# Selecting one of the crystals of three elements by mean nearest-neighbour distance

This section searches 14 crystals of three elements for one with a mean nearest-neighbour distance of 1.8787 Å within 0.0300 Å. Each candidate's mean nearest-neighbour distance is calculated in turn with PET-MAD-S 1.6, using UPET. The mean atomic mass is already known for every candidate and is listed below.

| candidate | mean atomic mass (u) |
|---|---|
| In3SbP2 (C222_1) | 88.0 |
| Ga3SbN4 (Pm) | 48.4 |
| Cu2IBr (P-4m2) | 83.5 |
| GeSn4C3 (Amm2) | 72.9 |
| HfGeO4 (Cmmm) | 52.5 |
| Hg5SeS4 (I-4m2) | 121.0 |
| VGaC2 (P3m1) | 36.2 |
| NbAl2Ni9 (P4/mmm) | 56.3 |
| Al3BN4 (P3m1) | 18.5 |
| NiCuO2 (I4_122) | 38.6 |
| RbScO2 (R-3m) | 40.6 |
| Nb2V3C5 (I4/mmm) | 39.9 |
| Mg5Cd2O7 (I4/mmm) | 32.7 |
| MgBe2N2 (P-3m1) | 14.1 |

In earlier work on crystals of three elements, those with a higher mean atomic mass were mostly found to have a larger mean nearest-neighbour distance. Candidates are picked with this in mind.

A first calculation, for In3SbP2, returns 2.6067 Å. Since the result is above the target, MgBe2N2 is chosen next for its lower mean atomic mass of 14.1 u. Its result is 1.8497 Å. This crystal is therefore the one being looked for.